Finding the biaxial strain in the (001) plane that gives CdPb3Te4 (Pm-3m) the wanted volume per atom

We want to find the biaxial strain in the (001) plane that brings the volume per atom of CdPb3Te4 (Pm-3m) to 32.3 Å³, within 0.1 Å³. The volume per atom is calculated with PBEsol, using the unnamed code. Calculations can be run only at the following settings: 0, +0.8, +1.6 and +2.4 %.

A first run at 0 % gives 31.9 Å³. So far the result is too low. It is known that stretching a crystal usually gives it more volume, and this points to +0.8 % as the next setting. That run gives 32.3 Å³. This is within the tolerance, so the search ends here after two runs.